At which biaxial strain in its plane does the mean nearest-neighbour distance of VSn2S6 (single layer) reach 2.4625 Å, within 0.0008 Å? Calculations with PBEsol in GPAW answer this. Each candidate setting must come from this list: -1, 0, +1 and +2 %.

The search opens at 0 % with a result of 2.4527 Å. So far the result is too low, and physics points the way: stretching a crystal usually moves its atoms apart. The search therefore tries +1 % and obtains 2.4577 Å. Fitting a straight line to the last two runs, we expect the target at about +2.0 %. The run at +2 %, the nearest setting, returns 2.4628 Å. The value of 2.4628 Å at +2 % meets the target, so we stop here, after three runs.